For TiW (Cmmm), the Fermi velocity is to be brought to 4.01 ×10⁵ m/s, within 0.01 ×10⁵ m/s, by varying the biaxial strain in the (010) plane. Calculations with PBE in CP2K supply the values. Runs can be performed at -0.8, 0, +0.8 and +1.6 % and at no other settings.

The first run, at +0.8 %, gives 3.94 ×10⁵ m/s.

The result lies below the target. To learn which way to move, a second run is made at 0 %. It gives 4.01 ×10⁵ m/s.

The target was 4.01 ×10⁵ m/s. This result is within the tolerance, so no further run is needed.